## The strain along [100] under uniaxial stress that brings Pt2MoSi3 (Pmc2_1) to the wanted density

I search for the strain along [100] under uniaxial stress that gives Pt2MoSi3 (Pmc2_1) a density of 10.500 g/cm³, within 0.005 g/cm³. The runs use PET-OMat-S in UPET. Keep in mind that the setup allows 0, +1, +2 and +3 % and nothing else.

At 0 %, the first run comes out at 10.532 g/cm³. So far the value comes out too high. I choose +1 % next because stretching a crystal usually lowers its density, and it gives 10.500 g/cm³. That is within the tolerance, and the search stops here.